Of 16 crystals that contain gallium, the aim was to identify one with a band gap of 1.912 eV, to within 0.100 eV. The band gap was obtained with B3LYP in the unnamed code, candidate by candidate. Relaxation of the crystal structures had been carried out beforehand with PBEsol.

The mean atomic mass of each candidate was already known and is listed in the following table.

| candidate | structure | mean atomic mass (u) |
|---|---|---|
| Ga4As3P | Amm2 | 67 |
| Al2Ga2InN5 | R3m | 38 |
| MgGaInO4 | R3m | 39 |
| YGaN2 | R-3m | 47 |
| YScGaN3 | P3m1 | 41 |
| GaInGeO4 | R3m | 46 |
| GaInN2 | R-3m | 53 |
| GaInSbP | R3m | 84 |
| GaAlN2 | R-3m | 31 |
| Sc2AlGaN4 | Cm | 30 |
| AlGaInSb3 | Imm2 | 96 |
| YSc3GaN5 | I4mm | 36 |
| ScGaN2 | R-3m | 36 |
| AlGaCu2O4 | P-3m1 | 36 |
| InGaZnO4 | R3m | 45 |
| Al4GaSbAs4 | R3m | 60 |

In selecting candidates, I relied on the trend found earlier for crystals that contain gallium: those with a higher mean atomic mass mostly showed a smaller band gap.

First, Al2Ga2InN5 was calculated, with a result of 3.059 eV. The value exceeded the target, and Al4GaSbAs4, whose mean atomic mass of 60 u was higher, was calculated next. It gave 1.701 eV. A linear estimate from the last two results put the target near a mean atomic mass of 57 u. The closest remaining candidate was GaInN2 (53 u), which gave 1.921 eV. The search therefore ended with this crystal, which came within the tolerance of the target.